To determine the biaxial strain in the (111) plane at which Mg3NF3 (Pm-3m) attains a maximum zone-centre phonon frequency without LO shift of 621.03 cm⁻¹, within 2.00 cm⁻¹, a series of PET-OMAD-S calculations was carried out in UPET. Only the settings -1.2, 0, +1.2 and +2.4 % can be examined, as the runs are restricted to these values.

The search begins at 0 %, where the value is 590.24 cm⁻¹.

This is too low, and a single run does not show in which direction to move, so a second calculation is made at +2.4 %. It gives 570.12 cm⁻¹.

Reversing direction, the calculation at -1.2 % gives 619.97 cm⁻¹.

That result falls within the tolerance, which brought the search to an end.